We sought, among 10 crystals of space group P-43m that contain nitrogen, a crystal with an estimated Vickers hardness of 37.5 GPa to within 0.7 GPa. Candidates were calculated one after another with PET-OMat-S using UPET. Values of the bulk modulus from earlier calculations are collected for all candidates in the following table.

```
candidate  bulk modulus (GPa)
InB3N4                  254.0
Al3InN4                 172.5
Al4PN3                  154.7
B4PN3                   281.0
Ga3AlN4                 173.0
Al4P3N                   98.9
GaIn3N4                 128.3
B4P3N                   176.8
GaAl3N4                 186.0
AlIn3N4                 134.7
```

Earlier results for crystals of space group P-43m that contain nitrogen show that those with a higher bulk modulus mostly have a higher estimated Vickers hardness. This trend was used to guide the choice among the candidates. We began with GaIn3N4, for which the estimated Vickers hardness is 9.9 GPa. With the value below the target, the search moved to B4PN3, a crystal with a higher bulk modulus (281.0 GPa), which gives 37.7 GPa. As this value matches the target within the tolerance, the search ends with this crystal, after two runs in total.